At which pressure does the maximum atomic spin moment of CoCu2SnSe4 (Fmm2) reach 1.74 μB, within 0.01 μB? Answered by PBEsol calculations in VASP. Choice of setting is restricted to 0, 1.5, 3 and 4.5 GPa.

The first setting, 0 GPa, gives 1.79 μB.

Value too high at the extreme setting of the first run. That leaves settings on one side only. Next: 1.5 GPa, giving 1.74 μB. This lies within tolerance. No further runs are needed.